Log: strain normal to the plane of Nb7MoN8 (Pmm2) as a function of biaxial strain in the (010) plane

I am searching for the biaxial strain in the (010) plane that brings the strain normal to the plane of Nb7MoN8 (Pmm2) to −0.480 %, within 0.100 %. Each run is a PET-OMat-S calculation in UPET 0.3.1. For this, I am restricted to runs at -1.6, -0.8, +0.8 and +1.6 %.

First setting tried: −0.8 %. Result: 0.522 %.

The current value is too high, and a crystal that is stretched in a plane usually gets thinner across it. That points me to +1.6 %, which came out at −0.946 %.

The last two runs, joined by a straight line, point to about +0.84 %. The closest I can take is +0.8 %, which gives −0.474 %.

Close enough to −0.480 %. Search done.